We want to know at what share of Ag replaced by Pd the longitudinal speed of sound of Ag (fcc) comes to 4.216 km/s, give or take 0.040 km/s. To find out, we run MACE-MPA-0 in MACE. The available settings are 0, 25, 50, 75 and 100 %. Nothing in between can be computed.

The first setting is 25 %, which gives 3.789 km/s. Since the value is too low and one run gives no direction, we try 75 % next, which gives 4.085 km/s. The linear estimate from the last two runs is about 97 %. At 100 %, the nearest available setting, we get 4.214 km/s. That is close enough to 4.216 km/s, and the search ends after three runs.